This entry looks for a Young's modulus of 91 GPa, to within 10 GPa, among 12 crystals of space group Fm-3m, calculating one candidate at a time with PET-MAD-S 1.6 in UPET 0.3.1. The table below collects the mean nearest-neighbour distance of each candidate, known from previous calculations.

| candidate | mean nearest-neighbour distance (Å) |
|---|---|
| BaSrTi2O6 | 2.140 |
| K2PtCl6 | 2.586 |
| Ba2CaMoO6 | 2.164 |
| Cs2SnI6 | 3.166 |
| K2AgWI6 | 3.043 |
| Ba2TaBiO6 | 2.230 |
| LiInW2O6 | 2.125 |
| Ba2MgWO6 | 2.137 |
| Y6ZnGaC2 | 2.632 |
| Ba2YTaO6 | 2.218 |
| AlRe3 | 2.657 |
| Y6AlGaC2 | 2.634 |

Within crystals of space group Fm-3m, earlier results mostly pair a larger mean nearest-neighbour distance with a lower Young's modulus. The selection follows this.

A first calculation on K2PtCl6 returns 22 GPa.

Below target, so the next pick is Ba2YTaO6, whose mean nearest-neighbour distance, 2.218 Å, is smaller. Result: 208 GPa.

Too high. Next is Ba2TaBiO6, which has a larger mean nearest-neighbour distance (2.230 Å), giving 159 GPa.

No crystal found for the target of 91 GPa. According to the guiding rule and the results collected, a suitable crystal would have its mean nearest-neighbour distance somewhere from 2.230 Å to 2.586 Å. None of the remaining untried candidates has a mean nearest-neighbour distance in that window. Closest was Ba2TaBiO6, at 159 GPa.